The effective hole mass of crystals that contain lutetium and the choice of a suitable crystal

Among 13 crystals that contain lutetium, one is sought whose effective hole mass equals 1.15 mₑ within 0.05 mₑ. The candidates are calculated one after the other with PBE in CP2K 2026.2. The crystal structures had been relaxed with PBEsol before these calculations.

The table below lists the band gap of each candidate, as obtained in earlier calculations.

```
candidate      structure  band gap (eV)
Lu3AlO6              R-3           4.49
Lu4ScAl2GaO12         R3           3.72
LaLu3O6             P3m1           3.95
LuH3O3              P6_3           4.27
Lu2MgTiO6         P4/mmm           2.06
LaLuAl2O6          Fm-3m           3.22
Lu2MgO4           I4/mmm           3.32
LuScSi2O7             C2           4.76
LuScAl2O6          I-42m           3.05
Lu3GaO6              R-3           3.90
LaLuAl2O6          I-42m           3.81
Lu6AlGaO12           R-3           4.10
LuScInN3            Imm2           1.12
```

Among crystals that contain lutetium, a larger band gap has in earlier results mostly gone with a larger effective hole mass, and the search is guided accordingly. The first crystal calculated is Lu4ScAl2GaO12, with a result of 1.85 mₑ. The result lies above the target. The next choice is therefore LuScAl2O6, whose band gap of 3.05 eV is smaller. Its result is 1.13 mₑ. This crystal is therefore the one sought, and the search ends.